# Tuning the mean nearest-neighbour distance of MgZn5O6 (C222) by biaxial strain in the (010) plane

The question here is at which biaxial strain in the (010) plane the mean nearest-neighbour distance of MgZn5O6 (C222) comes within 0.001 Å of 1.965 Å. I answered it with r2SCAN calculations in VASP. My runs can be set up at -1.6, -0.8, 0, +0.8 and +1.6 % and nowhere else.

At 0 %, the first run gives 1.970 Å.

The current value is too high. From physics, stretching a crystal usually moves its atoms apart. The next setting is therefore -1.6 %, and there the value is 1.965 Å. With this result the search is finished, after two runs in total.